Among 9 crystals of three elements, which has a refractive index of 2.58, within 0.02? To find out, we calculated the refractive index of one candidate at a time with LDA in Quantum ESPRESSO 7.5. We did not relax the structures again. They had already been relaxed with PBEsol. For each candidate, the band gap is already known from earlier calculations, as listed below.

```
candidate,structure,band gap (eV)
PbTiO3,P4mm,1.653
YClO,P4/nmm,4.814
RbScO2,R-3m,3.204
NaSbO2,P4mm,1.128
NaNO3,R-3c,2.944
La2SeO2,P-3m1,2.268
BaTiO3,cubic perovskite,1.749
Na3SbS4,I-43m,1.712
ZrHfO4,P-4m2,4.218
```

In earlier results for crystals of three elements, the band gap and the refractive index mostly move in opposite directions, so that a larger band gap goes with a lower refractive index. We use this to pick candidates.

For the first candidate, RbScO2, the calculation yields a refractive index of 2.03.

The result falls short of the target, which points to a crystal with a smaller band gap. For NaSbO2, with 1.128 eV, the value is 2.57.

This crystal satisfies the target of 2.58, which ends the search.